The question was which of 13 crystals that contain phosphorus has a band gap on the k-point mesh of 2.36 eV, within 0.10 eV. The band gap on the k-point mesh was calculated with PBE+U in VASP 6.6.1, for one candidate at a time. Zero stands for any gap under 0.1 eV.

The following table lists the mean atomic mass of each candidate, as already known:

```
candidate   structure  mean atomic mass (u)
Cr2HgP2O8        Fddd                 38.04
Ni2HgP2O8        Fddd                 39.07
Na3FeP2O8        C2/c                 22.48
Mn3P2O8        P2_1/c                 27.29
Na4Eu2SnP4         Cc                 58.04
SrFePO5            C2                 31.80
GdRe4P12         Im-3                 74.93
Eu2Cd2SiP        Pmmn                 97.97
Eu2ZnSiP       Cmc2_1                 85.67
NiPt2P2O10     P2_1/c                 44.72
Gd2AlAu7P3      I-4m2                139.48
GdZrCo12P7        P-6                 55.83
Ba4GdAs2P2       Cmce                102.04
```

The candidates were chosen with the help of earlier results for crystals that contain phosphorus, in which a higher mean atomic mass mostly goes together with a smaller band gap on the k-point mesh.

The first candidate taken was Cr2HgP2O8, and its band gap on the k-point mesh came out as 1.63 eV.

Too low, so the search moved to a lower mean atomic mass, choosing Na3FeP2O8 at 22.48 u. It gave 2.43 eV.

The tolerance is met, so this is the crystal that was being looked for.